Which strain along [010] under uniaxial stress brings the uniaxial stress of ZrHfNi4Si4 (Cmmm) to −1.166 GPa, within 0.200 GPa? Calculations with PBEsol in VASP 6.6.1 can answer this. Runs are possible at -1, -0.5, +0.5 and +1 % and at no other settings.

At −1 %, the calculation gives −1.707 GPa.

Because more stretching needs more tensile stress, and the current value is too low, the appropriate next step is −0.5 %. The run there gives −0.867 GPa.

The target of −1.166 GPa falls between the results obtained at the neighbouring settings −1 % and −0.5 %. Neither is within the tolerance, so no setting is found. The closest result is the one for −0.5 %, namely −0.867 GPa. A linear estimate between the two points gives about −0.68 %.